The study seeks the pressure at which GeN2 (Pa-3) has an electronic permittivity of 6.791, within 0.030. We run PBEsol in the unnamed code to find it. Runs are available at 0, 5, 10, 15 and 20 GPa and at no other setting.

We start at 10 GPa and obtain 7.049. This is too high, and one run does not show which way to go, so we try 15 GPa next. It gives 6.906.

A straight line through the last two runs reaches the target at about 19.0 GPa. The nearest available setting, 20 GPa, gives 6.784. With this the search reaches 6.791 within the tolerance and stops.